# Finding the biaxial strain in the (001) plane that gives BaSrTi2O6 (P4/mmm) the strain normal to the plane we want

Which biaxial strain in the (001) plane gives BaSrTi2O6 (P4/mmm) a strain normal to the plane of -1.194 %, to within 0.100 %? We find out by calculating with r2SCAN+D3(BJ) in the unnamed plane-wave code. The settings we can actually compute are -2, -1, +1 and +2 %, and that is the full list.

We begin with +1 %, which gives -0.632 %. Right now we are too high. Here the physics helps: a crystal that is stretched in a plane usually gets thinner across it. That points us to +2 %, which gives -1.224 %. We are within the tolerance now, so we can stop. In total it takes two runs.